# Adjusting pressure to reach a set density of states near the Fermi level for WBiI (P-6m2)

Task: find the pressure at which the density of states near the Fermi level of WBiI (P-6m2) reaches 0.942 states/eV per atom, within 0.005 states/eV per atom. Calculations use rev-vdW-DF2 in VASP. The search is confined to 0, 1, 2 and 4 GPa, since runs are possible at these settings only.

A first run at 0 GPa gives a value of 0.976 states/eV per atom.

With 1 GPa, the next run gives 0.943 states/eV per atom. This follows from the first run, which used the outermost setting and returned a value that was too high, so only one side of the range was left to search. The search ends here, since the result is close enough to the target. Total: two runs.